## Selection of films with (100) faces by work function

Calculations with PBEsol in GPAW are used to search 11 films with (100) faces for a work function of 4.01 eV, within 0.02 eV. One candidate is calculated at a time.

The table below lists the mean nearest-neighbour distance of each candidate, as known from earlier calculations.

| candidate | crystal structure | film | mean nearest-neighbour distance (Å) |
|---|---|---|---|
| NiCu3Ag2(100) | C2/m | 11.9 Å | 2.5457 |
| MgPb(100) | Pmma | 10.7 Å | 3.1409 |
| CrP(100) | – | 8 Å, P at the surface | 2.2876 |
| Hf2Al3(100) | Fdd2 | 9.5 Å | 2.7168 |
| Cr2AlB2(100) | Cmmm | 4.4 Å | 1.9971 |
| LaCu2Ge2(100) | I4/mmm | 8.4 Å | 2.5503 |
| W3Mo2Si10(100) | C2/m | 8.3 Å | 2.5527 |
| ZnCu2(100) | I4/mmm | 3.9 Å | 2.4871 |
| TiNiSiGe(100) | Pmn2_1 | 5.7 Å | 2.4483 |
| NbGa3(100) | I4/mmm | 7.5 Å | 2.6608 |
| ZrGa3(100) | I4/mmm | 9.7 Å | 2.7294 |

Within films with (100) faces, earlier results show a smaller work function for most of those with a larger mean nearest-neighbour distance. This serves as a guide in choosing among the candidates.

1. For MgPb(100), the first candidate, the calculated work function is 3.79 eV.
2. With the result too low, a candidate with a smaller mean nearest-neighbour distance is selected, namely Hf2Al3(100) at 2.7168 Å. It yields 4.00 eV.

The search concludes with Hf2Al3(100), whose value of 4.00 eV is within tolerance of the target of 4.01 eV.